Crystals of space group Pmn2_1 screened for a target formation energy

Out of 10 crystals of space group Pmn2_1, one with a formation energy of -0.444 eV/atom is wanted, within 0.100 eV/atom. The formation energy of each candidate is calculated separately, with PBE in CP2K.

Earlier calculations give the mean nearest-neighbour distance of each candidate, as listed below.

```
candidate  mean nearest-neighbour distance (Å)
Al2AsN                                    2.04
AlInAsP                                   2.48
Ge3C                                      2.05
ZrGeO4                                    1.97
AuRuGe2                                   2.51
Ni2W2CS                                   2.03
TiRuSi2                                   2.47
TaNbO5                                    1.88
PdPtGe2                                   2.52
WGeO4                                     1.91
```

Earlier results for crystals of space group Pmn2_1 show that those with a larger mean nearest-neighbour distance mostly have a higher formation energy. This guides the choice of candidates.

The search begins with TaNbO5. Its formation energy is -2.800 eV/atom.

The result is below the target. We therefore move to a crystal with a larger mean nearest-neighbour distance, namely TiRuSi2 (2.47 Å), which gives -0.563 eV/atom.

A straight line through the last two results puts the target at a mean nearest-neighbour distance of about 2.50 Å. Of the candidates left, AuRuGe2 comes nearest, at 2.51 Å, and it gives -0.062 eV/atom.

A linear estimate puts the target at a mean nearest-neighbour distance of about 2.48 Å. Of the remaining crystals, AlInAsP comes closest with 2.48 Å, and its calculation gives -0.390 eV/atom.

That value is close enough to -0.444 eV/atom, so this crystal is the one sought, found after four runs.